The task is to determine at which biaxial strain in the (001) plane the volume per atom of GaInAsP (Pmn2_1) comes to 25.12 Å³ within 0.05 Å³. Each run is a PBE calculation in VASP 6.6.1. In this exercise the calculations can be carried out only at the settings -2, -1, 0, +1 and +2 %, so the answer must be chosen from among these values.

We begin at 0 % and obtain 25.02 Å³.

At this stage the value is too low. It is known that stretching a crystal usually gives it more volume, and so the setting +1 % should bring the value closer to the target. The run gives 25.28 Å³.

No available setting meets the tolerance. The target of 25.12 Å³ lies between the results for the neighbouring settings 0 % and +1 %, but both miss it by too much. Of the two, 0 % comes closest, giving 25.02 Å³, and a straight-line interpolation between them places the target at about +0.4 %.